Tuning the density of TiSi (Pnma) by adjusting the biaxial strain in the (001) plane

Calculations with r2SCAN+D3(BJ), run in the unnamed plane-wave code, are used to find the biaxial strain in the (001) plane that brings the density of TiSi (Pnma) to 4.394 g/cm³, allowing 0.005 g/cm³ either way. Any answer has to come from a short list, since runs are available at -0.5, 0, +0.5 and +1 % and nowhere in between.

Starting at 0 %, we obtain 4.361 g/cm³. At this point the value is too low. It is well established that stretching a crystal usually lowers its density, so -0.5 % is the sensible next step. It gives 4.394 g/cm³. This falls within the tolerance of the target, and the search ends after two runs.